**Screening of crystals of space group Pmmm for a set Young's modulus**

This search looks among 10 crystals of space group Pmmm for a Young's modulus of 83.72 GPa, within 10.00 GPa, calculating one candidate at a time with PET-OMAD-S in UPET 0.3.1.

The table below lists the volume per atom of each candidate, taken from earlier calculations.

```
candidate	volume per atom (Å³)
ZrVPd2Si4	14.2
Ge4Se3S	20.9
Hf2NbWGe8	16.4
Ta3NbC4	11.0
ZrMoSi2	15.7
LiYZnP2	16.2
Ti3VSi2Ge2	14.5
HfNbB4	9.4
ScHfB4	9.8
Ta3Al5	16.0
```

Among crystals of space group Pmmm, a larger volume per atom has mostly gone with a lower Young's modulus in earlier results. The search uses this as a guide.

1. ZrVPd2Si4 is the first candidate. Its Young's modulus is 117.28 GPa.
2. Ti3VSi2Ge2 follows, as its volume per atom of 14.5 Å³ is larger and the last result was too high. The result is 86.42 GPa.

This matches the target of 83.72 GPa within the tolerance, and after two runs the crystal sought has been found.